Our question concerns Al2BAs3 (Imm2): what thickness of a film with (010) faces brings its mean nearest-neighbour distance to 2.2189 Å, give or take 0.0005 Å? To find out, we run HSE06 calculations in VASP. For this task, the runs have been set up at 5.7, 11.4, 17.1 and 22.8 Å and at no other settings.

Our first run is at 5.7 Å, and it comes out at 2.2429 Å. Since the first run already sat at an end of the range and came out too high, the search can only move the other way. 17.1 Å gives 2.2199 Å. The result improved but did not reach the target, so we continue to 22.8 Å, where the calculation gives 2.2186 Å. This lies within the tolerance of the target, so the search ends here.